Runs with PBEsol in Quantum ESPRESSO were used to locate the pressure at which the longitudinal speed of sound of MgS (rock salt) equals 7.706 km/s to within 0.060 km/s. Only 0, 3, 6, 9 and 12 GPa are available as settings for the runs.

Starting at 0 GPa, the result is 7.503 km/s. The first result, taken at the outermost setting, was under the target. The search can only move one way from there, so 6 GPa followed, giving 8.105 km/s. Linearly, the last two runs point to about 2.0 GPa. The nearest setting is 3 GPa, and the calculation there gives 7.826 km/s. The search ends without a match. The results for 0 GPa and 3 GPa, which are adjacent settings, bracket 7.706 km/s, yet both miss the tolerance. Best is 3 GPa with 7.826 km/s, and interpolating linearly gives about 1.9 GPa.